Here we search for the pressure that gives Ca2FeMoSi2 (P-4m2) a mean nearest-neighbour distance of 2.630 Å, to within 0.002 Å. The calculations are done with PBEsol, using VASP. The settings available to us are limited to 0, 1.5, 3 and 6 GPa, so the search has to stay within these values.

As a starting point we choose 3 GPa, and the calculation gives 2.621 Å. The value so far is too low. We know that pressure usually brings the atoms closer together, so the next setting should lie on the side this points to. We try 1.5 GPa, which gives 2.630 Å. Because this is within the tolerance, the search is finished after two runs.